Aim of this experiment: find, among 16 crystals that contain oxygen, one with a density of 7.859 g/cm³ (tolerance 0.100 g/cm³). Method: PBE in VASP, one candidate after the other.

The following table gives the known mean atomic mass of the candidates.

```
candidate,structure,mean atomic mass (u)
Bi2Te2O,R-3m,137.83
KGeO,P6mm,42.58
GeSn2O3,Pmn2_1,59.67
BeCdO2,P4/nmm,38.36
SeO,P4/mmm,47.48
SnPb5O6,P4mm,104.23
Te4O,P-43m,105.28
Mg3Cd2O5,C2/m,37.77
TeO,P6mm,71.80
LiTaO2,Pmmm,54.97
SbTe2O3,P4mm,70.83
Bi2Te2O,P2_1,137.83
In2Te2O,P6/mmm,100.17
TaAlO3,P1,51.19
LiTaO2,R-3m,54.97
Li3Ta2O,P6/mmm,66.45
```

Earlier results for crystals that contain oxygen show that those with a higher mean atomic mass mostly have a higher density. This guides the choice of the next candidate. The first candidate is SeO. Its density comes out as 6.328 g/cm³. Since we are below the target, we move to a higher mean atomic mass. TeO, at 71.80 u, gives 5.738 g/cm³. The result for TeO moved away from the target, against the rule of thumb. So the mean atomic mass is not all that counts. We continue the search. We are below the target and go to a higher mean atomic mass: the calculation for SnPb5O6, with a mean atomic mass of 104.23 u, yields 7.828 g/cm³. This crystal is therefore the one we were looking for, and the search ends after three runs.